### Tuning the volume per atom of Ba2ZrSnO6 (Fm-3m) by pressure

For Ba2ZrSnO6 (Fm-3m), we seek the pressure at which the volume per atom equals 14.259 Å³ within 0.020 Å³, using rigid-ion Morse calculations in LAMMPS. For reference, the available settings are 0, 1.5, 3 and 4.5 GPa, and no others.

The first run, at 4.5 GPa, gives 14.033 Å³. It is known that pressure lowers the volume per atom. With the current value too low, the next setting to try is 1.5 GPa, which yields 14.269 Å³. This falls within the tolerance, so the search is complete.